We want to find the biaxial strain in the (0001) plane at which YScAlN3 (P3m1) has a mean nearest-neighbour distance of 2.1781 Å, to within 0.0020 Å, using PBEsol calculations in VASP. Calculations are available only at the following settings: -3, -2, -1 and 0 %.

The first run, at 0 %, gives 2.2102 Å. The value so far is too high. Since stretching a crystal usually moves its atoms apart, the next setting to try is -1 %, which gives 2.1976 Å. A linear estimate from the last two points puts the target near -2.5 %, so we run at -3 %, the closest setting, and obtain 2.1728 Å. The runs at -3 % and -1 % fall on either side of the target. A run at -2 %, between the two, gives 2.1852 Å. The two neighbouring settings -3 % and -2 % bracket the target of 2.1781 Å, and neither comes within the tolerance. The nearer result belongs to -3 % and equals 2.1728 Å. Drawing a straight line between the two results suggests that the target would be reached at about -2.6 %.